Which of 11 crystals of three elements has a transverse speed of sound of 3.09 km/s, within 0.09 km/s? The transverse speed of sound is calculated with PBE+U in SIESTA 5.4.2, one candidate at a time.

Earlier calculations provide the volume per atom listed below for each candidate.

| candidate | structure | volume per atom (Å³) |
|---|---|---|
| MnCO3 | R-3c | 10.680 |
| CdCO3 | R-3c | 11.928 |
| HfNF | half-Heusler | 11.627 |
| ZrNiF6 | Fm-3m | 16.694 |
| MgTiO3 | cubic perovskite | 11.524 |
| SrTiO3 | cubic perovskite | 12.476 |
| CsCdF3 | cubic perovskite | 18.416 |
| CsCaF3 | cubic perovskite | 18.812 |
| SrHfO3 | cubic perovskite | 14.245 |
| CsMgF3 | cubic perovskite | 15.236 |
| ZrZnF6 | Fm-3m | 16.659 |

Earlier results for crystals of three elements show that a larger volume per atom mostly goes with a lower transverse speed of sound. This guides the choice of candidates.

SrHfO3 is calculated first and gives 3.71 km/s. Too high. Next is a crystal with a larger volume per atom: ZrZnF6, at 16.659 Å³. It gives 3.03 km/s. This is within the tolerance, and the search stops at this crystal after two runs.